## Searching among crystals of space group Pmm2 for a given maximum zone-centre phonon frequency without LO shift

This section searches 11 crystals of space group Pmm2 for a crystal with a maximum zone-centre phonon frequency without LO shift of 206.84 cm⁻¹, to within 20.00 cm⁻¹. Each candidate in turn is calculated in MACE 0.3.16 with MACE-MPA-0. The table below lists the mean atomic mass of each candidate, which is already known.

| candidate | mean atomic mass (u) |
|---|---|
| CuAgGeO3 | 49 |
| In3As2P | 88 |
| ZrHfTi2Se8 | 83 |
| CdHgPBr | 106 |
| NbVCN | 42 |
| Pd5Re3 | 136 |
| InCuSO | 57 |
| Hf2TiMoSi4 | 77 |
| MnFe2Ni6Pd3 | 70 |
| K2NbSbO6 | 39 |
| LaSc6AlN8 | 34 |

For crystals of space group Pmm2, earlier results link a higher mean atomic mass to a lower maximum zone-centre phonon frequency without LO shift in most cases. The choice of the next candidate follows this rule.

The first candidate is CdHgPBr, whose maximum zone-centre phonon frequency without LO shift comes out at 358.00 cm⁻¹. Being too high, the value points to a higher mean atomic mass. Accordingly, Pd5Re3 (136 u) is calculated next, giving 197.97 cm⁻¹. The crystal sought is therefore this one, found within the tolerance of the target after two runs.